Out of 11 point defects in crystals that contain sulfur, I wanted one whose gap between filled and empty levels came to 1.097 eV within 0.080 eV. I ran HSE06+D3(BJ) calculations in the unnamed plane-wave code, one candidate after another. The table below lists the distance to the site's neighbours of each candidate, taken from earlier calculations.

| candidate | crystal structure | defect | mean distance to neighbours (Å) |
|---|---|---|---|
| HfS2 | CdI2 type | Se-doped, cell of 27 atoms | 2.6472 |
| TiS2 | CdI2 type | Sb-doped, cell of 27 atoms | 2.7936 |
| HfS3 | P2_1/m | Sb-doped, cell of 32 atoms | 2.8421 |
| Bi3Te2S | P-3m1 | Sb-doped, cell of 36 atoms | 3.0501 |
| Hf2PtS6 | P-3m1 | I-doped, cell of 36 atoms | 2.8880 |
| NbS3 | P-1 | 12.5% Zr | 2.5898 |
| Zn2In2S5 | R3m | Cd-doped, cell of 36 atoms | 2.4902 |
| GeS2 | P4_2/nmc | Si-doped, cell of 24 atoms | 2.1415 |
| SiS2 | P2_1/c | 25% In | 2.4764 |
| SnS2 | P6_3mc | Cd-doped, cell of 54 atoms | 2.5890 |
| S | P3_221 | Co-doped, cell of 27 atoms | 2.2385 |

Earlier results for point defects in crystals that contain sulfur showed that those with a larger distance to the site's neighbours mostly had a smaller gap between filled and empty levels, so I used that to guide the choice.

The search began with NbS3 with 12.5% Zr, for which I got 0.000 eV.

Since the value was too low, I went for Co-doped S, with a smaller distance to the site's neighbours of 2.2385 Å. It came out at 1.895 eV.

Joining the last two results with a straight line gave about 2.3864 Å for the distance to the site's neighbours needed. I picked SiS2 with 25% In (2.4764 Å), the nearest one left, and got 1.042 eV.

With this crystal inside the tolerance, the search was complete after three runs.